Determination of the strain along [001] under uniaxial stress at which Ba3In2O6 (I4/mmm) attains a target mean nearest-neighbour distance

For Ba3In2O6 (I4/mmm), the strain along [001] under uniaxial stress giving a mean nearest-neighbour distance of 2.235 Å, with a tolerance of 0.002 Å, was searched for. The calculations were carried out at the PBEsol level using Quantum ESPRESSO. For this search, computations are limited to the settings -2.4, -1.2, 0, +1.2 and +2.4 %.

Initially, 0 % was used, and 2.243 Å was obtained. A value that is too high has been obtained up to this point. Since stretching a crystal usually moves its atoms apart, the setting -1.2 % is selected next, and the result is 2.235 Å. The target of 2.235 Å is thus met within the tolerance, and the search is ended after two runs.